Which of 11 crystals that contain chlorine has a formation energy of -1.4619 eV/atom, within 0.0700 eV/atom? We calculate the formation energy with PBE in Quantum ESPRESSO 7.5, one candidate at a time. For each candidate, the mean nearest-neighbour distance is known from earlier calculations, as shown in the table.

| candidate | mean nearest-neighbour distance (Å) |
|---|---|
| Na2LiScCl6 (Fm-3m) | 2.69 |
| CsMgCl3 (P6_3/mmc) | 2.76 |
| Ga2PCl (R-3m) | 2.66 |
| Rb2MnAuCl6 (P-3m1) | 2.73 |
| Cu2PbP2Cl2 (Fmm2) | 2.35 |
| Y2Ni3SbCl (R3m) | 2.51 |
| Cs2HgPdCl6 (I4/mmm) | 2.65 |
| K3Mo2Cl9 (P6_3/mmc) | 2.63 |
| Cs2YInBrCl5 (I4mm) | 2.93 |
| Tl3BrCl2 (P-6m2) | 3.28 |
| Cs2Cd2Br3Cl3 (P-6m2) | 2.96 |

Among crystals that contain chlorine, earlier results show the formation energy mostly falling as the mean nearest-neighbour distance rises: a larger mean nearest-neighbour distance usually means a lower formation energy. This guides the search.

First we calculate Y2Ni3SbCl and obtain -0.5057 eV/atom. Too high. Next is Cs2YInBrCl5, whose mean nearest-neighbour distance is larger, at 2.93 Å. Its result is -1.9440 eV/atom. Drawing a straight line through the last two points, we expect the target at a mean nearest-neighbour distance of about 2.79 Å. We pick CsMgCl3, whose mean nearest-neighbour distance of 2.76 Å is nearest, and get -2.0115 eV/atom. CsMgCl3 does not follow the rule of thumb and moves us away from the target. The mean nearest-neighbour distance is only a rough guide, so we carry on. Since we are below the target, we move to a smaller mean nearest-neighbour distance and try K3Mo2Cl9, with a mean nearest-neighbour distance of 2.63 Å. This gives -1.4147 eV/atom. The result is within the tolerance, and this crystal is the one the search was after.